I want to find which of 9 antimony-doped crystals has a maximum gap near the Fermi level of 1.587 eV, within 0.100 eV. I calculate the maximum gap near the Fermi level for one candidate at a time with r2SCAN in VASP. Listing the change in volume per atom of each candidate, taken from calculations done before:

```
candidate  crystal structure                      defect  change in volume (%)
MgS                rock salt  Sb-doped, cell of 54 atoms                  1.99
MgCdTe2                 P3m1  Sb-doped, cell of 36 atoms                 −0.06
SiC                 wurtzite  Sb-doped, cell of 36 atoms                  2.84
Mg4ZnO5                 R-3m  Sb-doped, cell of 40 atoms                  4.33
Si4Sn                   C2/m  Sb-doped, cell of 30 atoms                 −0.28
Cs2SiF6                Fm-3m  Sb-doped, cell of 36 atoms                  2.86
SiO2                  P6_322  Sb-doped, cell of 36 atoms                  2.55
MgSiN2                 I-42d  Sb-doped, cell of 40 atoms                  2.76
Si2Ge                     Pm  Sb-doped, cell of 24 atoms                  2.11
```

Previous results for antimony-doped crystals link a larger change in volume per atom with a larger maximum gap near the Fermi level in most cases, and I choose the next candidate with that in mind. I started with Sb-doped SiO2 and got 3.034 eV. That is too high, so next is a crystal with a smaller change in volume per atom: Sb-doped MgCdTe2, at −0.06 %. It gives 1.529 eV. Good enough: this crystal meets the target, and it took two runs.